Search over biaxial strain in the (001) plane for the target mean nearest-neighbour distance of SrHfO3 (I4/mcm)

The goal is the biaxial strain in the (001) plane that brings the mean nearest-neighbour distance of SrHfO3 (I4/mcm) to 2.1628 Å, with a tolerance of 0.0010 Å. The runs use MACE-MPA-0+D3(BJ) in MACE. Our setup supports runs at -2.25, -1.5, -0.75 and 0 % only.

We start at 0 % and obtain 2.1849 Å.

The current result is too high, and stretching a crystal usually moves its atoms apart. The next run therefore uses −1.5 % and yields 2.1704 Å.

A linear estimate from the last two runs puts the target near −2.29 %. We run at −2.25 %, the closest available setting, and obtain 2.1634 Å.

The target of 2.1628 Å is met within the tolerance, so no further run is needed.